This section determines the pressure at which the lattice parameter a of RbPbI2Br (Pmmm) reaches 4.083 Å, within 0.040 Å. The question is answered by calculations with r2SCAN in GPAW. Only the settings 0, 1.5, 3 and 6 GPa are accessible to calculation.

At 6 GPa, the first run produces a value of 3.991 Å. The result so far is too low. The relation that pressure usually shortens the lattice parameters determines the side on which the search continues, and the calculation at 3 GPa yields 4.209 Å. The target of 4.083 Å is bracketed by the results for 3 GPa and 6 GPa, which are neighbours among the available settings, and neither is within the tolerance. The setting 6 GPa comes nearest, with 3.991 Å, and a straight-line interpolation suggests that the target corresponds to about 4.7 GPa.